We want the volume per atom of SrO (rock salt) at 17.04 Å³, within 0.01 Å³. Calculations with r2SCAN in the unnamed plane-wave code tell us which strain along [111] under uniaxial stress achieves this. Here the calculation accepts only a few settings, namely -2.4, -1.6, -0.8 and 0 %.

The first run, at 0 %, gives 17.17 Å³. The value so far is too high. Since stretching a crystal usually gives it more volume, we move to -0.8 %, which gives 17.10 Å³. We fit a straight line to the last two runs and read off about -1.49 %. The run at -1.6 %, nearest to that, gives 17.04 Å³. With this value inside the tolerance, the search is complete after three runs.